# Finding a crystal with a given effective electron mass among crystals that contain boron

Among 10 crystals that contain boron, we look for one whose effective electron mass equals 0.74 mₑ to within 0.04 mₑ. The effective electron mass is calculated with r2SCAN in VASP, one candidate after another. From earlier calculations we already know the band gap of each candidate, as listed in the following table.

| candidate | structure | band gap (eV) |
|---|---|---|
| YScB2O6 | R-3 | 5.168 |
| CuBSeS | P-4 | 1.841 |
| GaB5As6 | Pmm2 | 0.586 |
| B3SbAsP | Imm2 | 0.671 |
| SnPbB2O6 | R-3 | 4.028 |
| AlB4P4N | R3m | 1.383 |
| B2TeC | I-42d | 0.450 |
| InBAsP | Pmn2_1 | 0.492 |
| In5B2N7 | R3m | 0.367 |
| Sc3B5N8 | Cm | 2.144 |

Our choice is guided by earlier results for crystals that contain boron, in which a larger band gap mostly went along with a larger effective electron mass.

Our first choice is Sc3B5N8, for which we obtain 1.29 mₑ. Since the result is too high, In5B2N7 comes next. Its band gap of 0.367 eV is smaller. The calculation gives 0.07 mₑ. A linear estimate from the last two results places the target near a band gap of 1.343 eV. Among those left, AlB4P4N comes closest with 1.383 eV, and the calculation gives 0.36 mₑ. As the last result is too low, we pick CuBSeS, whose band gap of 1.841 eV is larger, and find 0.48 mₑ. At this point the search can go no further. The rule we have followed, together with what the calculations have shown, puts the band gap of the wanted crystal somewhere between 1.841 eV and 2.144 eV, yet none of the remaining candidates lies there. Of everything computed in the four runs, the value for CuBSeS came closest, at 0.48 mₑ.